At which strain along the line at right angles to a shortest lattice vector under uniaxial stress does the band gap of GaSe (single layer) reach 2.27 eV, within 0.02 eV? To answer this, calculations with HSE06@PBE in GPAW are run at several settings. It should be kept in mind that the geometries come from a prior relaxation with PBE. Runs can be made at -3, -1.5, 0, +1.5 and +3 %, but not at values in between or beyond these.

At -1.5 %, the initial run gives a value of 2.71 eV. So far the value is above the target. To learn which way to go, we make a second run at 0 %, and it returns 2.58 eV. Drawing a straight line through the two latest results, we expect the target near +3.6 %. We therefore run at +3 %, the closest setting available, and obtain 2.27 eV. This lies within the tolerance of the target, so the search ends here.